For HfS2 (CdI2 type), the number of layers is varied until the calculated band gap equals 1.38 eV within 0.01 eV. All runs use MS2 in GPAW. All structures had first been relaxed using PBE+D3(BJ), and these calculations start from the relaxed geometries. Calculations are available only at the settings 1, 2, 3 and 5 layers.

A first calculation at 5 layers gives a value of 1.19 eV. The result of the first run, made at an end of the range, is too low. Only settings on one side are left, and 3 layers comes next, giving 1.35 eV. Since the previous step was in the right direction but too short, the search goes further, to 2 layers, where the result is 1.38 eV. That result is within the tolerance, and the search is complete after three runs.